I want to find which of the 8 crystals that contain oxygen reaches a band gap of 5.1 eV, within 0.1 eV. To answer this I calculate one candidate at a time with PBE+D3(BJ) in Quantum ESPRESSO 7.5. The crystal structures were relaxed beforehand with LDA.

The mean atomic mass is already known for every candidate and is listed below.

| candidate | mean atomic mass (u) |
|---|---|
| Si3SnO8 (Cmmm) | 28 |
| Mg2ZnO3 (P-3m1) | 27 |
| MgO (rock salt) | 20 |
| LiLa4CuO8 (Cmmm) | 54 |
| LiInO (P4/mmm) | 46 |
| LiLa4AuO8 (Cmmm) | 63 |
| LiLa4AgO8 (Cmmm) | 57 |
| SnO2 (I4_1/amd) | 50 |

Earlier results for crystals that contain oxygen show that those with a higher mean atomic mass mostly have a smaller band gap. This relation guides the choice among the candidates.

Starting with LiLa4AuO8, I obtain a band gap of 1.3 eV. Since the result is below the target, I picked a crystal with a lower mean atomic mass: Si3SnO8, at 28 u. It gives 3.8 eV. That is too low, so the next candidate should have a lower mean atomic mass. I chose MgO, whose mean atomic mass is 20 u. It gives 5.1 eV. The result meets the target value 5.1 eV, so this is the crystal I was looking for.